## Pt4Si3Ge (Pm): finding the biaxial strain in the (001) plane that gives a chosen in-plane stress

The question here is at which biaxial strain in the (001) plane the in-plane stress of Pt4Si3Ge (Pm) reaches 1.3 GPa, within 0.2 GPa. We answer it with PBE calculations in Quantum ESPRESSO. The available settings for this search are -1, -0.5, +0.5 and +1 %, so the answer has to be taken from these alone.

The first run, at +1 %, gives 2.3 GPa. With the value too high, the choice of the next setting follows from the fact that more stretching needs more tensile stress. Accordingly, +0.5 % is tried next, and it yields 1.2 GPa. Since this matches the target of 1.3 GPa within the tolerance, no further runs are needed. An interpolation between the calculated points places the exact value of 1.3 GPa near +0.545 %.